# The mean nearest-neighbour distance of crystals that contain aluminium: locating a target value

Which of the 11 crystals that contain aluminium has a mean nearest-neighbour distance of 2.480 Å? A result within 0.040 Å is accepted, and the mean nearest-neighbour distance is obtained for each candidate separately from PBE+D3(BJ) calculations in CP2K.

The search is guided by the mean atomic mass, which is known for each candidate and given in the table below.

```
candidate   structure  mean atomic mass (u)
AlBN2              Cm                    16
AlGa3C2O2          Pm                    37
LiAlPbAs2        Pmmm                    78
Al2BAs3          P3m1                    48
AlN          P6_3/mmc                    20
AlGaIn2Sb4      P-4m2                   102
AlInBAs3           Cm                    63
AlSb         wurtzite                    74
LiAlH4         I4_1/a                     6
AlInAs2           R3m                    73
AlCuCl4          P2/m                    39
```

For crystals that contain aluminium, earlier results indicate that the mean nearest-neighbour distance is mostly larger where the mean atomic mass is higher. This trend is used in choosing the next candidate.

1. A first calculation is made for AlInBAs3, giving 2.251 Å.
2. Since the result falls short of the target, the next candidate should have a higher mean atomic mass. AlSb is chosen (74 u), and 2.663 Å is obtained.
3. A straight line through the last two results puts the target at a mean atomic mass of about 69 u. Of the remaining candidates, AlInAs2 comes nearest (73 u), and it gives 2.502 Å.

The crystal sought has thus been found, after three runs.